The aim is to find the pressure at which the lattice parameter b of Hf3Nb2WN6 (Cmmm) reaches 13.28 Å, within 0.02 Å. Calculations with PET-MAD-S 1.6 in UPET answer this. The search is restricted to 0, 5, 10 and 20 GPa, since runs are possible at these settings alone.

The initial setting is 0 GPa. It gives 13.46 Å.
It is known that pressure usually shortens the lattice parameters. With the current value too high, this fixes the side on which the next setting lies. The run at 5 GPa gave 13.36 Å.
The last two runs suggest, by a linear estimate, a setting of about 9.0 GPa. The closest available one is 10 GPa. It gives 13.27 Å.
This result lies within the tolerance, so the search ends here.